# A target formation energy among crystals of four elements

This search covers 10 crystals of four elements. The goal is a formation energy of -0.09 eV/atom, within 0.02 eV/atom. Each candidate is calculated in turn with PBE+D3(BJ) in GPAW.

The mean atomic mass is already known for each candidate. It is listed below.

```
candidate          mean atomic mass (u)
TiRe2WTe8 (Pm)                      135
TiSn4Se2S8 (P3m1)                    62
GaInSeS (Pm)                         74
ReWTe3Se (P3m1)                     139
HfSn3Se4S4 (Pm)                      82
PtWTe2Se2 (P3m1)                    132
VInSe2S2 (P3m1)                      65
GeSnTeSe3 (P3m1)                     93
TaNbS2O2 (Cm)                        62
TaGaSe2S2 (Pm)                       79
```

Candidates are chosen with one trend in mind. In earlier results for crystals of four elements, those with a higher mean atomic mass mostly show a higher formation energy.

Candidate one is VInSe2S2. Its calculated formation energy is -0.42 eV/atom. The last result is too low. A higher mean atomic mass should help, so HfSn3Se4S4 (82 u) is calculated. It gives -0.69 eV/atom. This goes against the rule of thumb. HfSn3Se4S4 moved the result away from the target. Factors other than the mean atomic mass play a part. To raise the result, PtWTe2Se2 is chosen for its higher mean atomic mass of 132 u. It gives -0.10 eV/atom. The result is within the tolerance of the target. This crystal is the answer, found after three runs.